**Data on CaMnBiAs (I4/mmm): maximum atomic spin moment versus biaxial strain in the (001) plane**

At which biaxial strain in the (001) plane does the maximum atomic spin moment of CaMnBiAs (I4/mmm) come to 4.00 μB, within 0.01 μB? The question was answered with LDA calculations carried out in CP2K 2026.2. Each structure entered these calculations after a prior relaxation with PBE. Runs are available at 0, +1.5, +3 and +4.5 % and at no other settings, which means the setting in question can only be one of these.

The first run, at 0 %, gives 3.96 μB.

The first run sat at one end of the available settings, and its value came out too low. That left settings on one side only, so the search moved to +1.5 %, which gave 3.99 μB. That is close enough to 4.00 μB to fall within the tolerance, and no further runs were needed.